The goal is to find, among 17 crystals that contain oxygen, one with an effective electron mass of 0.57 mₑ ± 0.06 mₑ. Each candidate is calculated with SCAN in VASP 6.6.1. The crystal structures were relaxed beforehand with r2SCAN.

The band gap of each candidate is known from earlier calculations:

```
candidate,structure,band gap (eV)
ZrHfSnPb3O9,Pm,3.1
LuYTa2O8,P2,4.5
NbCrO4,Cmcm,2.1
ZrSiGe2O6,Amm2,2.9
ZrGeO4,R-3m,5.1
HfSn3O8,Cmmm,1.5
Si2Sn2SO7,Cm,1.4
LaLuMgO4,Aem2,4.4
ScH3C3O6,R3m,4.1
Ba3HfSn2O9,P4/mmm,2.1
ZrHfGe2O6,Amm2,2.8
LuHf2TaO8,I-4,4.2
Si3GeO8,C2,5.5
Mg2SiH2O5,Imm2,5.0
HfSiSn2O8,C2/m,3.1
ZrTiGe2O6,I4mm,1.9
ZrSi4Sn3S2O14,Pm,1.8
```

The choice of candidate follows a trend seen in earlier results for crystals that contain oxygen: a larger band gap mostly comes with a larger effective electron mass.

1. For LuHf2TaO8, the first candidate, the calculated effective electron mass is 1.86 mₑ.
2. The result is above the target. We move to a smaller band gap and try Si2Sn2SO7 (1.4 eV), which gives 0.33 mₑ.
3. A straight line through the last two results puts the target at a band gap of about 1.8 eV. Of the remaining candidates, ZrSi4Sn3S2O14 comes nearest (1.8 eV) and gives 0.41 mₑ.
4. From a linear estimate, the target lies at a band gap of about 2.6 eV. Among the candidates left, ZrHfGe2O6 is closest with 2.8 eV, giving 0.56 mₑ.

The search therefore ends here, with this crystal as the one sought.